For KBH4 (F-43m), the uniaxial stress should reach −0.375 GPa, within 0.040 GPa. The task is to find the strain along [110] under uniaxial stress at which this happens. Each run is a SevenNet-l3i5 calculation in SevenNet. We were limited to runs at -2, -1, +1 and +2 %.

A first run is made at −1 %. It gives −0.180 GPa. So far the result is too high. Since more stretching needs more tensile stress, the next setting should be −2 %. The run with −2 % gives −0.369 GPa. The result of −0.369 GPa is within the tolerance. So the target is reached at −2 %. The search needed two runs.